This search aimed to find, among 14 crystals of four elements, one whose elastic constant C12 came within 4.00 GPa of 125.84 GPa. Each candidate was calculated in turn with MACE-MPA-0 using MACE 0.3.16.

Values of the mean nearest-neighbour distance for all candidates came from earlier calculations and are shown below.

```
candidate,structure,mean nearest-neighbour distance (Å)
SrIn2SbP,P6_3mc,2.864
ZrAl2PbO6,P4/mmm,2.006
NbVCN,P3m1,2.128
MgZr2ZnO6,R3,2.050
YCu2PS2,I4/mmm,2.485
Y2Ni3AsCl,R3m,2.497
Cd2Sn2Te3Se,P4/mmm,3.035
Sr2ScRuO6,Fm-3m,2.153
RbLaPb2O6,P4/mmm,2.313
Cd6PtRuC2,P4/mmm,2.421
La2VAlO6,P4/mmm,2.069
Lu2ScAlO6,P-6m2,2.010
ZrCoNiSi2,I-4m2,2.384
K2Na2Br2O,I4/mmm,2.512
```

Earlier results for crystals of four elements showed that those with a larger mean nearest-neighbour distance mostly had a lower elastic constant C12, and this guided the choice of candidates.

For the first candidate, K2Na2Br2O, the calculation gave an elastic constant C12 of 5.20 GPa. The result was too low. A candidate with a smaller mean nearest-neighbour distance was therefore chosen, ZrAl2PbO6 at 2.006 Å, and it gave 133.10 GPa. A linear estimate from the last two results put the target near a mean nearest-neighbour distance of 2.035 Å. The closest remaining candidate was MgZr2ZnO6 (2.050 Å), which gave 113.72 GPa. As the result lay below the target, Lu2ScAlO6 was taken next for its smaller mean nearest-neighbour distance of 2.010 Å, and it gave 128.16 GPa. With this result the crystal being looked for had been found, after four runs.